Finding the biaxial strain in the (001) plane that gives ZnAl2O4 (spinel) a chosen minimum direct gap

The aim is to find the biaxial strain in the (001) plane at which the minimum direct gap of ZnAl2O4 (spinel) reaches 3.889 eV, within 0.007 eV. Calculations with PBE in VASP 6.6.1 answer this. Only the settings -2.4, -1.6, -0.8 and 0 % are accessible in the calculations.

Starting at 0 %, the calculation returns 3.841 eV. The first run was made at an extreme setting. Its result was too low. This left only the settings on one side as candidates. The next choice was −1.6 %, which gave 3.942 eV. The last two runs suggest, by a linear estimate, a setting of about −0.76 %. The closest available one is −0.8 %. It gives 3.891 eV. The result meets the target of 3.889 eV within the tolerance. No further run is needed, and the search ends after three runs.